Which biaxial strain in the (0001) plane brings LaYH6O6 (P-6) to the set band gap

Target: a band gap of 4.133 eV for LaYH6O6 (P-6), within 0.005 eV, to be reached by adjusting the biaxial strain in the (0001) plane. Runs use MS2 in VASP 6.6.1. Runs are possible only at -2.4, -1.2, 0, +1.2 and +2.4 %.

At 0 % the result is 4.063 eV. The value is below the target. A single run says nothing about direction, so +2.4 % is tried as well and gives 4.026 eV. Wrong direction. Going to the other side, to -1.2 %, gives 4.095 eV. Following a straight line through the last two runs, about -3.2 % should hit the target. At -2.4 %, the nearest setting available, the result is 4.132 eV. This is within the tolerance, so the search ends.